Finding a crystal with a set surface energy among films that contain cobalt

The question is which of 12 films that contain cobalt has a surface energy of 2.7 J/m², within 0.1 J/m². I answer it by calculating the candidates one after another with LDA in VASP 6.6.1.

Earlier calculations already provide the mean nearest-neighbour distance of each candidate. I list these values here.

| candidate | crystal structure | film | mean nearest-neighbour distance (Å) |
|---|---|---|---|
| CoAgSb2(10-10) | P-3m1 | 3.5 Å | 2.531 |
| CoNiSi2(010) | Pmn2_1 | 10.3 Å | 2.241 |
| Co3Ni2Si10(001) | C2/m | 8.0 Å | 2.274 |
| AlCoW(0001) | P3_112 | 10.7 Å | 2.484 |
| Al8Co3(100) | C2/m | 8.0 Å | 2.390 |
| ScNbCo2Sb2(11-20) | R3m | 6.3 Å | 2.458 |
| Al2CoCu(110) | P4/mmm | 6.0 Å | 2.425 |
| Al3CoAu(11-20) | P3m1 | 4.1 Å | 2.432 |
| FeCo(110) | CsCl type | 15.6 Å | 2.369 |
| CoNiSiSn(110) | P4mm | 9.1 Å | 2.302 |
| TiVCo2Si2(010) | P2_1/m | 3.6 Å | 2.268 |
| CoNi2Si6(100) | Immm | 7.5 Å | 2.290 |

I used a trend from earlier results for films that contain cobalt. Those with a larger mean nearest-neighbour distance mostly have a lower surface energy.

First I calculated CoAgSb2(10-10), and the surface energy is 0.9 J/m².

The value is below the target. I therefore chose CoNi2Si6(100), with its smaller mean nearest-neighbour distance of 2.290 Å, and got 1.7 J/m².

The value is too low. So the next pick is CoNiSi2(010), whose mean nearest-neighbour distance is smaller, at 2.241 Å. It gives 3.1 J/m².

A straight line through the last two results puts the target at a mean nearest-neighbour distance of about 2.255 Å. Of the remaining candidates, TiVCo2Si2(010) comes nearest (2.268 Å), and it gives 2.8 J/m².

I therefore ended the search here, since this is the crystal I set out to find.